## Search over biaxial strain in the (001) plane for a target volume per atom in AlGa5AsP5 (Cm)

This search fixes the biaxial strain in the (001) plane for which AlGa5AsP5 (Cm) reaches a volume per atom of 21.444 Å³, give or take 0.020 Å³. Calculations: MACE-MPA-0, MACE 0.3.16. The only settings we can calculate are -1, -0.5, 0, +0.5 and +1 %.

At 0 % the calculation returns 21.220 Å³. The value so far is too low. Since stretching a crystal usually gives it more volume, the next run moves to +1 %, which gives 21.452 Å³. The result falls within the tolerance, and the search ends. For exactly 21.444 Å³, interpolation between runs suggests about +0.966 %.